**Biaxial strain in the (10-10) plane as a means of setting the volume per atom of ZnAu5Pt6 (P-6m2)**

At which biaxial strain in the (10-10) plane does the volume per atom of ZnAu5Pt6 (P-6m2) reach 16.42 Å³, within 0.03 Å³? This was determined by PET-MAD-S 1.6 calculations in UPET 0.3.1. The available settings are limited to -1.6, -0.8, 0, +0.8 and +1.6 %.

The value obtained at 0 %, the starting point, is 16.16 Å³. The result up to this point is too low. Given that stretching a crystal usually gives it more volume, the setting +1.6 % is taken next, and it gives 16.43 Å³. This result is close enough to the target, within the stated tolerance, and the search ends at this point. An interpolation between the runs places the exact target of 16.42 Å³ near +1.541 %.